Here the question is which of 8 films with (100) faces reaches an electron affinity of 1.82 eV, within 0.10 eV. We answer it by calculating one candidate after another with HSE06@PBE in GPAW. The structures we use had previously been relaxed with a different method, LDA. Earlier calculations give the band gap of each candidate, as the table below lists.

| candidate | crystal structure | film | band gap (eV) |
|---|---|---|---|
| Al2O3(100) | C2/m | 22.7 Å | 6.26 |
| SiO2(100) | P4_12_12 | 7.4 Å | 7.52 |
| ZnGeN2(100) | Pna2_1 | 13.5 Å | 2.42 |
| HfSnO4(100) | Cmmm | 10.1 Å | 2.91 |
| ZrHfO4(100) | Pmmn | 5.3 Å | 4.26 |
| GaTlSe2(100) | I4/mcm | 3.9 Å | 1.54 |
| AlGa3O6(100) | – | 12 Å, Al at the surface | 4.56 |
| B3SbAs2(100) | Imm2 | 6.9 Å | 1.17 |

The search draws on a trend among films with (100) faces: in earlier results, those with a larger band gap mostly show a smaller electron affinity.

First in line is HfSnO4(100), with a calculated electron affinity of 5.53 eV. Too high, so we pick a crystal with a larger band gap. The choice is SiO2(100), at 7.52 eV, which gives 1.69 eV. The result falls short of the target. We turn to a crystal with a smaller band gap, Al2O3(100) with 6.26 eV, and obtain 1.80 eV. With this result, the search has found the crystal it looks for.